Which of 9 crystals that contain bismuth has a minimum direct gap of 0.58 eV, within 0.10 eV? The minimum direct gap was calculated with r2SCAN+D3(BJ) in VASP 6.6.1, one candidate at a time. For reference, here is the formation energy of every candidate, taken from previous calculations.

```
candidate    structure  formation energy (eV/atom)
CaMg2Bi2         P-3m1                     -0.6789
Zn3Bi2S2Cl8       C2/m                     -1.0803
BiS2              C2/m                     -0.4275
GaBiTeSe2          R3m                     -0.3547
Hg3Bi2S2Cl8       C2/m                     -0.9175
Bi4Sb2Te9         C2/m                     -0.2214
BiSb5Te9            Cm                     -0.1560
Cd3Bi2S2Cl8       C2/m                     -1.0900
Bi2Sb2Te5Se         Pm                     -0.2214
```

Earlier data on crystals that contain bismuth point the way here. Those with a higher formation energy mostly show a smaller minimum direct gap.

The first candidate is BiS2, whose minimum direct gap comes out at 1.58 eV.

The result lies above the target. We therefore moved to a higher formation energy and tried BiSb5Te9 (-0.1560 eV/atom), which gives 0.35 eV.

That is too low, so a crystal with a lower formation energy comes next: Bi4Sb2Te9, with a formation energy of -0.2214 eV/atom. It gives 0.59 eV.

That settles it: Bi4Sb2Te9 gives 0.59 eV, close enough to 0.58 eV, after three runs.